The task is to find the biaxial strain in the (110) plane at which the strain normal to the plane of LiCl (rock salt) reaches 1.3 %, within 0.2 %. We answer this with PET-MAD-S 1.6 calculations in UPET 0.3.1. The settings we are able to run are -3, -1.5, +1.5 and +3 %, and no others.

The first setting is +3 %, which gives -1.6 %.

A value that is too low has to be corrected, and because a crystal that is stretched in a plane usually gets thinner across it, the correction means going to +1.5 %. That run gives -0.8 %.

A straight line through the last two runs reaches the target at about -2.4 %. The nearest setting available is -3 %, which gives 1.9 %.

Drawing a straight line through the last two results, the target lies near -2.0 %. The nearest available setting, -1.5 %, gives 0.9 %.

The target of 1.3 % lies between the results for the neighbouring settings -3 % and -1.5 %, but neither result is within the tolerance. The closer of the two is -1.5 %, with 0.9 %. A straight line between the two results reaches 1.3 % at about -2.1 %.

For reference, here are all of the runs in the order they were carried out.

```
strain (%)  normal strain (%)
3                        -1.6
1.5                      -0.8
-3                        1.9
-1.5                      0.9
```